The question here is which biaxial strain in the (001) plane brings the minimum direct gap of Al2GaAs3 (Imm2) to 1.20 eV, with a tolerance of 0.02 eV. The runs were done with PBEsol in VASP. Runs are possible only at the following settings: 0, +1, +2 and +3 %.

The first run, at 0 %, gives 1.32 eV.

An extreme setting was used first, and the result was too high. The remaining candidates all lie on one side of it. Next is +1 %, with a result of 1.19 eV.

This is within the tolerance, so the search ends here.